Find, with MACE-MPA-0+D3(BJ) in MACE 0.3.16, the biaxial strain in the (010) plane that gives In7As2P3N2 (Cm) a mean nearest-neighbour distance of 2.387 Å within 0.001 Å. The available settings are -1.5, -1, -0.5 and 0 %, and no others.

First, at 0 %, the result is 2.402 Å. Because stretching a crystal usually moves its atoms apart, a value that is too high calls for -1 %. Result: 2.392 Å. A linear estimate puts the target at about -1.50 %, so -1.5 % is next and gives 2.387 Å. The result is close enough to 2.387 Å, so the search is complete after three runs.